I search for the biaxial strain in the (001) plane that gives BaSe (rock salt) a maximum zone-centre phonon frequency without LO shift of 108.99 cm⁻¹, within 0.50 cm⁻¹. The runs use PBE in VASP. I can run the calculations at 0, +0.8, +1.6 and +2.4 % and at no other settings.

I start at 0 % and get 99.95 cm⁻¹.

A value below the target came from the very first run, which used an extreme setting. Only the settings on the opposite side are left, and +0.8 % is tried next, giving 103.32 cm⁻¹.

The linear estimate from the last two runs puts the target at about +2.15 %. At +2.4 %, the closest setting I can use, the value is 109.27 cm⁻¹.

That is within the tolerance, and the search stops here.